A crystal with a set effective electron mass, chosen from crystals that contain magnesium

Among 15 crystals that contain magnesium, the aim is to find a crystal with an effective electron mass of 1.797 mₑ, within 0.050 mₑ. The calculations use PBE in the unnamed code and treat one candidate at a time. Earlier calculations provide the minimum direct gap for every candidate, as listed in the table.

| candidate | structure | minimum direct gap (eV) |
|---|---|---|
| MgZn2PbTe4 | P-4m2 | 1.30 |
| MgAg2SiS4 | Pmn2_1 | 1.58 |
| Mg6TeSe4S | P3m1 | 1.53 |
| MgZn7O8 | Pm | 0.98 |
| MgCd2WO6 | I4/m | 1.76 |
| MgZn2HgTe4 | P-4m2 | 0.65 |
| MgZn2CdTe4 | P-4m2 | 1.09 |
| MgWO4 | I4_1/amd | 4.51 |
| Sr2MgWO6 | I4/m | 3.05 |
| Mg5SeS4 | R3m | 2.66 |
| Mg5TeSe4 | I-4m2 | 2.01 |
| Mg2ZrSnS6 | R3 | 1.03 |
| Mg2BrCl3 | P-6m2 | 2.82 |
| Mg5TeSe3S | Imm2 | 1.96 |
| Mg2SnO4 | spinel | 1.94 |

Since earlier results for crystals that contain magnesium show a larger minimum direct gap mostly going with a larger effective electron mass, the minimum direct gap is used to guide the choice.

The search starts with Mg5TeSe4, which gives an effective electron mass of 0.192 mₑ.

The result lies below the target. The next candidate therefore has a larger minimum direct gap: MgWO4, at 4.51 eV, which gives 1.814 mₑ.

This is the crystal sought, since its result meets the target of 1.797 mₑ.